The question addressed here is which of 13 crystals that contain cadmium has a density of 4.6 g/cm³, within 0.1 g/cm³. The density is calculated with PBE in GPAW for one candidate at a time. Each candidate's mean atomic mass is available beforehand and is given in the following table.

\begin{tabular}{lr}
\hline
candidate & mean atomic mass (u) \\
\hline
Cd4Se3S (Pm-3m) & 90 \\
ZnCd2Te3 (I-4m2) & 112 \\
Cd4Te2SeS (Pm) & 102 \\
KCdF3 (cubic perovskite) & 42 \\
MgCdAg2 (Heusler) & 88 \\
CdHg3Te2S2 (Cmm2) & 129 \\
Sc3CdC (Pm-3m) & 52 \\
SrCdSi3 (I4mm) & 57 \\
ZnCd2Se3 (I-4m2) & 88 \\
Ca2CdPd (Amm2) & 75 \\
ZnCdHgTe3 (Cc) & 127 \\
Mg2Cd2Te2SeS (Pmm2) & 80 \\
Mg3CdTe3S (Pmm2) & 75 \\
\hline
\end{tabular}

The choice of candidates is guided by earlier results for crystals that contain cadmium, in which the density is mostly higher where the mean atomic mass is higher.

The first candidate is Cd4Se3S, and its density is calculated to be 6.5 g/cm³. The result is too high, so a candidate with a lower mean atomic mass is needed, and KCdF3, at 42 u, gives 3.9 g/cm³. Drawing a straight line through the two most recent results places the target near a mean atomic mass of 55 u, so SrCdSi3, the closest of those left at 57 u, is calculated next and yields 4.4 g/cm³. This falls short of the target, and the search therefore turns to a crystal with a higher mean atomic mass, namely Ca2CdPd (75 u). Its result is 4.6 g/cm³. With this result, the crystal in question is identified as the one that was sought, after four runs in total.